There are 16 crystals that contain selenium to choose from, and the aim is a longitudinal speed of sound of 4.342 km/s, within 0.060 km/s. Each candidate's longitudinal speed of sound is computed separately at the PET-MAD-S 1.6 level in UPET. The mean atomic mass is already known for every candidate and is listed in the following table.

```
candidate            structure  mean atomic mass (u)
CdHg3SeS3                 Amm2                111.17
Sc8Te3Se5                 Imm2                 71.08
Ta4InTe4Se4              F-43m                128.07
Pb2SeS3                   Fmm2                 98.26
ZnCu2GeSe4                Aem2                 72.62
NaMoSe3       cubic perovskite                 71.17
NaSc2AgTe3Se            P4/mmm                 85.32
Mg2InAgSe4               I-42m                 73.40
TaNbSe8                   P422                 90.56
Mg4TeSe3                  P3m1                 57.72
Cd6Hg2Te6SeS               R3m                122.02
SiSn3Se7S                   P1                 80.76
Cd4TeSe2S                 P3m1                 95.91
CdHg4Te4Se                  P1                150.41
Zn3Te2Se                 I-4m2                 88.39
K2Ag2TeSe                 P4mm                 83.42
```

The choice is guided by earlier results for crystals that contain selenium, in which the longitudinal speed of sound is mostly lower where the mean atomic mass is higher.

The first candidate is NaMoSe3, whose longitudinal speed of sound comes out at 3.939 km/s. The value lies below the target, and Mg4TeSe3, whose mean atomic mass of 57.72 u is lower, is tried next. The result is 4.379 km/s. This is the crystal that was sought, and the search ends after two runs.